# Finding the share of Ti replaced by Mg that gives TiSi2 (Fddd) a chosen distance to the site's neighbours

Here the share of Ti replaced by Mg serves as the setting to be tuned. The goal is a distance to the site's neighbours of 2.752 Å for TiSi2 (Fddd), within 0.003 Å, as calculated with PBEsol in the unnamed code. The available runs cover the settings 0, 6.25, 12.5 and 25 %. No other setting can be run.

A first calculation is made at 25 %. It yields 2.769 Å.
The first run was made at an extreme setting. Its result was too high. This left only the settings on one side as candidates. The next choice was 6.25 %, which gave 2.754 Å.
The run at 6.25 % gives 2.754 Å, which meets the target. In total, two runs were needed.